Thickness of a film with (0001) faces as a route to a target electron affinity in SiO2 (P3_121)

Calculations with optB88-vdW in SIESTA serve to find the thickness of a film with (0001) faces that brings the electron affinity of SiO2 (P3_121) to 4.898 eV, to within 0.009 eV. All structures were first relaxed with PBE and then used for these calculations. Calculations are available only at 7.4, 9.2, 11 and 12.9 Å, so the answer must be chosen from these settings.

The first run, at 7.4 Å, gives 5.093 eV. The value from the first run, made at a limiting setting, exceeds the target. The search therefore continues on the only side left, where 11 Å gives 4.915 eV.

Still short of the target, the search continues in the same direction at 12.9 Å, which yields 4.892 eV. This meets the target of 4.898 eV within the tolerance, and no further runs are needed.